We calculate the lattice parameter a of AgAu4Pd (P-6m2) with PBEsol in GPAW 26.7.0 at several values of the pressure, and stop when it reaches 4.5414 Å within 0.0050 Å. We restrict the search to 0, 3, 6, 9 and 12 GPa, since the setup allows runs at these settings only.

The first run, at 0 GPa, gives 4.6147 Å. The current value is too high, and pressure usually shortens the lattice parameters. The next run therefore uses 3 GPa and returns 4.5870 Å.

By a linear estimate, the target lies at about 7.9 GPa. The run at 9 GPa, the nearest available setting, gives 4.5392 Å. The result matches 4.5414 Å within the tolerance, and the search stops after three runs.